**Mean nearest-neighbour distance of Si2GeO6 (C222) as a function of pressure**

Target: a mean nearest-neighbour distance of 1.6143 Å (tolerance 0.0010 Å) for Si2GeO6 (C222), adjusted through the pressure. Method: PBEsol, VASP. Calculations are available only at 0, 3, 6 and 9 GPa.

A first run was made at 0 GPa. It gives 1.6304 Å. It is known that pressure usually brings the atoms closer together. As the value so far is too high, the next run used 6 GPa and yielded 1.6150 Å. This is within the tolerance, and the search ends after two runs.